For ScSbTeSe2 (single layer), the share of Te replaced by S was sought at which the calculated band gap equals 1.145 eV within 0.030 eV. All runs used PBEsol in the unnamed plane-wave code. At 0, 25, 50, 75 and 100 %, and at no other setting, runs could be performed.

A value of 1.215 eV is obtained in the first run, at 100 %. At the outermost setting the value already exceeded the target, which leaves settings on one side only. Of these, 75 % is run next, with a result of 1.126 eV. The result meets the target of 1.145 eV within the tolerance, which ends the search. Exactly 1.145 eV would correspond to about 80.3 %, as interpolation between the runs shows.